**Tuning the mean nearest-neighbour distance of Mg2CdHgTe4 (Cm) by biaxial strain in the (001) plane**

At which biaxial strain in the (001) plane does the mean nearest-neighbour distance of Mg2CdHgTe4 (Cm) come to 2.8285 Å, within 0.0010 Å? The question is addressed by calculations with MACE-MPA-0, carried out in MACE. Because the runs were restricted to -1.5, -0.75, 0, +0.75 and +1.5 %, intermediate settings are not considered here.

For the first run, at 0 %, the value obtained is 2.8341 Å. As the result is too high and stretching a crystal usually moves its atoms apart, the search moves to -1.5 %. That run gives 2.8217 Å. According to a linear estimate from the last two runs, the target lies at about -0.68 %. A run at the nearest available setting, -0.75 %, gives 2.8279 Å. That value is acceptable, and the search is complete.